Runs with rSCAN in VASP 6.6.1 are used to find the pressure at which BiSe (rock salt) has a density of 8.46 g/cm³, to within 0.02 g/cm³. Calculations are available only at the following settings: 0, 1, 2 and 3 GPa.

Starting at 0 GPa, the result is 8.33 g/cm³. Because pressure raises the density, a value that is too low points the search towards 2 GPa, where the result is 8.59 g/cm³. Drawing a straight line through the last two results gives about 1.0 GPa for the target. The run is made at 1 GPa, the nearest available setting, and yields 8.46 g/cm³. The result agrees with the target of 8.46 g/cm³ within the tolerance, so the search stops here.